## Matching a target strain normal to the plane in BeO (zinc blende) by varying the biaxial strain in the (111) plane

The task is set for BeO (zinc blende). At which biaxial strain in the (111) plane does its strain normal to the plane come to -0.389 %, within 0.040 %? Calculations with Tersoff in LAMMPS 22 Jul 2025 are used to answer this. No settings other than -1.6, -0.8, +0.8 and +1.6 % can be used for the runs.

The starting point is -1.6 %. There, 0.416 % is found.
The present value is too high. The side to search is set by a known relation: a crystal that is stretched in a plane usually gets thinner across it. Accordingly +0.8 % is used. It yields -0.194 %.
From a linear estimate, the target is expected near +1.57 %. So +1.6 % is used, as the closest setting. The result is -0.381 %.
The result is close enough to -0.389 %, and the search is complete.

The table below lists each run from the text above. The order is that in which the runs were made.

```
strain (%)  normal strain (%)
-1.6                    0.416
0.8                    -0.194
1.6                    -0.381
```